Runs with PET-OMAD-S in UPET 0.3.1 are used to find the pressure that brings the lattice parameter a of TiAl (P4/mmm) to 2.7253 Å, within 0.0040 Å. Calculations are available only at 0, 3, 6 and 9 GPa.

The search starts at 6 GPa, which gives 2.7458 Å.

So far the result is too high, and pressure usually shortens the lattice parameters. The search therefore continues with 9 GPa, giving 2.7230 Å.

The result is within the tolerance, and no further run is needed.